There are 10 crystals that contain gold to choose from, and the one wanted has a density of 10.16 g/cm³, to within 0.50 g/cm³. Its density is found by calculations with r2SCAN in the unnamed code, done for one candidate after another. Each candidate's mean atomic mass is known in advance and appears in the table below.

\begin{tabular}{lr}
\hline
candidate & mean atomic mass (u) \\
\hline
Sr2Au2AsP (P-6m2) & 112.5 \\
AuPtSnBi (P3m1) & 179.9 \\
AuPt (CsCl type) & 196.0 \\
MgAlAu2 (P6\_3/mmc) & 111.3 \\
AuPt (WC type) & 196.0 \\
In2Au2SnSb (P-4m2) & 144.0 \\
Mg6AuSb (Amm2) & 58.1 \\
AuPd2Sn (Heusler) & 132.1 \\
CoAu5Sn6 (P-3m1) & 146.3 \\
LaAl3Au (I4mm) & 83.4 \\
\hline
\end{tabular}

Earlier results for crystals that contain gold show that those with a higher mean atomic mass mostly also have a higher density. This was used to guide the choice of candidates.

The first candidate is Mg6AuSb, and its density comes out as 4.41 g/cm³.

The result lies below the target, so MgAlAu2 is tried next, as its mean atomic mass is higher (111.3 u). It gives 10.35 g/cm³.

This matches the target of 10.16 g/cm³ within the tolerance, so the search among the crystals ends here.